Exercise: at which shear strain between [0001] and [11-20] does the band gap of B6As (R-3m) reach 2.815 eV, within 0.007 eV? Calculations with MS2 in VASP 6.6.1 answer this. The search is restricted to 0, +0.75, +1.5 and +2.25 %, since no other settings can be run.

Start at 0 %: the result is 2.865 eV. Since the first run sat at the end of the range and came out too high, the search can move in one direction only. Step: +1.5 %, giving 2.769 eV. A straight line through the last two runs reaches the target at about +0.78 %. The nearest available setting is +0.75 %, which gives 2.818 eV. So the setting sought is +0.75 %, where the value is 2.818 eV. It took three runs to reach 2.815 eV.